### Finding the thickness of a film with (11-20) faces that gives GeSe (R3m) the wanted ionisation energy

Goal: find the thickness of a film with (11-20) faces at which GeSe (R3m) has an ionisation energy of 4.682 eV, give or take 0.009 eV. Method: PBE in GPAW. The geometries used here were relaxed with PBEsol first. The settings we could run are 3.9, 7.8, 11.7 and 15.7 Å. Nothing in between was computed.

First run at 7.8 Å: 4.708 eV. Above target. To see which way to go, the next run is at 3.9 Å, with 4.857 eV.

Moving away from the target means turning back. At 11.7 Å the result is 4.686 eV. This one is inside the tolerance, and the search ends with three runs.

Here are all the runs described above, in the order they were made.

| thickness (Å) | ionisation energy (eV) |
|---|---|
| 7.8 | 4.708 |
| 3.9 | 4.857 |
| 11.7 | 4.686 |